**Searching crystals of four elements for a given volume per atom**

Our goal is to find, among 11 crystals of four elements, a crystal with a volume per atom of 13.977 Å³, to within 0.500 Å³. The volume per atom is calculated with r2SCAN in the unnamed plane-wave code, one candidate at a time.

To guide the choice we have the mean atomic mass for all candidates, as listed here.

```
candidate    structure  mean atomic mass (u)
Y3Sc2AlN6         C2/m                  39.0
SrLi2Ta2O7      I4/mmm                  47.9
MgGeSbN           P3m1                  58.2
TaGeSnC           Pmm2                  96.1
CuAg4AuSn6         R-3                 117.0
NbMo3C2N2         P3m1                  54.1
Ta3Co3SiGe2        P-6                  99.2
Al6SbAs3P2        P3m1                  47.5
MgCuH3F           Amm2                  18.3
Ti2VMoSi4         Pmm2                  44.4
Li4HfCO6            C2                  26.2
```

To choose the next candidate, we lean on earlier results for crystals of four elements, which show that those with a higher mean atomic mass mostly have a larger volume per atom.

1. Starting with Li4HfCO6, the volume per atom is 10.759 Å³.
2. This is below the target. The next crystal is Al6SbAs3P2, whose mean atomic mass of 47.5 u is higher. It gives 23.078 Å³.
3. A straight line through the last two results puts the target at a mean atomic mass of about 31.8 u. Of the crystals left, Y3Sc2AlN6 comes closest with 39.0 u, and it gives 12.626 Å³.
4. If we draw a straight line through the last two points, the target sits near a mean atomic mass of 40.1 u. The nearest remaining candidate is Ti2VMoSi4, at 44.4 u, which gives 14.301 Å³.

This is the one, so we stop the search here.